We look for the thickness of a film with (110) faces at which Al2CoIr (Heusler) has a density of states near the Fermi level of 0.359 states/eV per atom. A result within 0.020 states/eV per atom of this counts as a match. All runs use LDA in SIESTA. These calculations did not relax the structures themselves. The structures had already been relaxed with PBEsol. Before we look for an answer, keep in mind that calculations can only be run at a fixed set of settings, namely 4.1, 8.3, 12.4 and 16.5 Å.

We begin at 4.1 Å. This first run gives 1.116 states/eV per atom.

A value that is too high at an extreme setting narrows the search a good deal: only the settings on one side are left. Following this, we move on to 8.3 Å. The calculation gives 0.631 states/eV per atom.

We moved in the right direction, but not far enough. So we go on to 12.4 Å and get 0.412 states/eV per atom.

We are closer now, though not yet there. Continuing the same way to 16.5 Å gives 0.364 states/eV per atom.

Because this is within the tolerance, the search is finished after four runs.